# Matching a wanted linear thermal expansion coefficient at 300 K within crystals of the WC type

Which of 15 crystals of the WC type has a linear thermal expansion coefficient at 300 K of 6.91 ×10⁻⁶/K, within 0.20 ×10⁻⁶/K? The linear thermal expansion coefficient at 300 K is calculated with PET-OMAD-S in UPET, one candidate at a time.

Earlier calculations give the following values of shear modulus for the candidates:

| candidate | shear modulus (GPa) |
|---|---|
| CuIr | 97 |
| MgPt | 26 |
| HfS | 106 |
| TiSe | 88 |
| MoSb | 74 |
| LiIr | 63 |
| ZrSe | 78 |
| WSi | 96 |
| HfSe | 91 |
| ZrS | 95 |
| NbAs | 87 |
| TaC | 129 |
| TiS | 110 |
| YTe | 42 |
| TaP | 113 |

For crystals of the WC type, earlier results link a higher shear modulus mostly to a smaller linear thermal expansion coefficient at 300 K. The search uses this to choose candidates. The first candidate is TiSe, with a linear thermal expansion coefficient at 300 K of 10.23 ×10⁻⁶/K. To bring the value down, TaC with a higher shear modulus (129 GPa) is calculated next: 6.61 ×10⁻⁶/K. This is too low, so a crystal with a lower shear modulus comes next: TaP, with 113 GPa. It gives 6.20 ×10⁻⁶/K. With TaP, the result moves away from the target despite its shear modulus. The search proceeds. To bring the value up, HfS with a lower shear modulus (106 GPa) is calculated next: 7.05 ×10⁻⁶/K. The target of 6.91 ×10⁻⁶/K is met by HfS, with 7.05 ×10⁻⁶/K, after four runs.